Out of 13 crystals that contain titanium, we want the one with a band gap of 0.453 eV, give or take 0.090 eV. Each candidate gets its own r2SCAN run in GPAW 26.7.0. Here is what earlier calculations give for the formation energy of each candidate.

```
candidate            formation energy (eV/atom)
TiRuO3 (R-3)                             -2.107
Ti2NbSi2Ge (P2/m)                        -0.458
Ti2Cu3Ag (P3m1)                           0.144
TiNbS4 (Pmn2_1)                          -1.260
TiWO5 (I4mm)                             -2.552
ZrTiS4 (P-4m2)                           -1.361
Ti2TaVSi8 (C222)                         -0.477
TiWO5 (C2)                               -2.686
HfTiS4 (Cmmm)                            -1.550
TiWO5 (Pmn2_1)                           -2.644
TiNb3Al2Rh6 (P-3m1)                      -0.662
Ba2SrTi3O9 (Cmmm)                        -3.386
ZrTiMo2Si4 (Pmm2)                        -0.306
```

Earlier results for crystals that contain titanium show a pattern. Those with a higher formation energy mostly have a smaller band gap. We use that to pick the next candidate.

Let's begin with TiWO5 (C2). We get 2.554 eV. That's above the target. We go for a higher formation energy: ZrTiMo2Si4, with -0.306 eV/atom. Result: 0.000 eV. Draw a straight line through the last two results. Target at a formation energy of about -0.728 eV/atom. So we take TiNb3Al2Rh6, whose formation energy is -0.662 eV/atom. That gives 0.000 eV. That's below the target. We go for a lower formation energy: TiNbS4, with -1.260 eV/atom. Result: 0.000 eV. Too low. So next we want a lower formation energy. That's TiRuO3, at -2.107 eV/atom. It gives 0.423 eV. This crystal fits. The search ends here.